Adjusting number of layers to reach a target band gap in MoSe2 (P6_3/mmc)

For MoSe2 (P6_3/mmc), the number of layers is sought at which the band gap equals 1.044 eV to within 0.030 eV. The band gap is calculated with r2SCAN+rVV10 using VASP. Only the settings 1, 2, 3 and 5 layers were available for the calculations.

The first run, at 1 layer, gave 1.569 eV. Because the first run was made at the extreme setting and its result was too high, the search can proceed in one direction only. The run at 3 layers followed and gave 1.167 eV. Since the last step did not go far enough, 5 layers was tried next. The result was 1.051 eV. This result falls within the accepted tolerance around the target of 1.044 eV. No further setting was tested.